Runs with PET-OMAD-S in UPET are used to find the biaxial strain in the (010) plane at which Si5GeN8 (Pm) reaches a volume per atom of 10.47 Å³. A deviation of up to 0.02 Å³ is accepted. The settings available for runs are -3, -2, -1 and 0 %, and no others.

At 0 %, the first run yields 10.79 Å³. The current value is too high. The next setting follows from physics, because stretching a crystal usually gives it more volume. We choose -1 %. It yields 10.63 Å³. The last two runs, joined by a straight line, hit the target near -2.0 %. The closest available setting is -2 %, which gives 10.47 Å³. This result meets the target. The search stops after three runs.